The task is to find which of 13 films that contain osmium comes to a surface energy of 0.84 J/m², allowing 0.07 J/m². The candidates are calculated with PET-OMat-S in UPET, one at a time.

The mean nearest-neighbour distance of each candidate is already known from earlier calculations and is listed in the table below.

| candidate | crystal structure | film | mean nearest-neighbour distance (Å) |
|---|---|---|---|
| ScOs2(10-10) | P6_3/mmc | 4.5 Å | 2.624 |
| CoOsSb4(110) | P2/m | 8.5 Å | 2.525 |
| Ba2CaOsO6(110) | Fm-3m | 6.0 Å | 2.123 |
| OsSbSe(001) | P2_1/c | 5.9 Å | 2.477 |
| RuOsB4(110) | Pmm2 | 7.3 Å | 1.882 |
| Al2RhOs(110) | Heusler | 12.7 Å | 2.580 |
| OsSe2(001) | Pa-3 | 8.9 Å | 2.422 |
| OsSi(001) | P2_13 | 7.1 Å | 2.425 |
| HfOs2(10-10) | P6_3/mmc | 9.0 Å | 2.657 |
| OsS2(001) | Pa-3 | 5.7 Å | 2.270 |
| ThOs2Si2(100) | I4/mmm | 8.4 Å | 2.517 |
| ZrOs2(10-10) | P6_3/mmc | 13.4 Å | 2.680 |
| OsSbS(001) | P2_1/c | 5.8 Å | 2.383 |

For films that contain osmium, previous calculations suggest that a larger mean nearest-neighbour distance usually goes together with a higher surface energy. The search made use of this trend.

ThOs2Si2(100) is calculated first, with a result of 2.09 J/m².

The value is too high. The next choice is therefore Ba2CaOsO6(110), which has a smaller mean nearest-neighbour distance of 2.123 Å, and its result is 0.88 J/m².

The result is within the tolerance, which means this crystal is the answer, found after two runs.